### The lattice parameter a of AlN (wurtzite) as a function of share of N replaced by C

At what share of N replaced by C does the lattice parameter a of AlN (wurtzite) reach 3.132 Å within 0.002 Å? Runs with PBEsol in the unnamed code settle this. Calculations are available only at 0, 2.78, 4.17 and 6.25 %, so the answer must be chosen from these settings.

A first calculation at 4.17 % yields 3.129 Å.

The value is below the target. As a single point gives no direction, the next run is at 0 %, which yields 3.114 Å.

That step moved away from the target. The search therefore turns to the other side, at 6.25 %, and obtains 3.137 Å.

With 3.132 Å lying between the results for the adjacent settings 4.17 % and 6.25 %, and neither result within the tolerance, no setting qualifies. The result for 4.17 %, 3.129 Å, is the closest. Linear interpolation suggests about 5.0 % as the setting that would reach the target.

All runs discussed so far are collected in the following table in chronological order.

| share replaced (%) | a (Å) |
|---|---|
| 4.17 | 3.129 |
| 0 | 3.114 |
| 6.25 | 3.137 |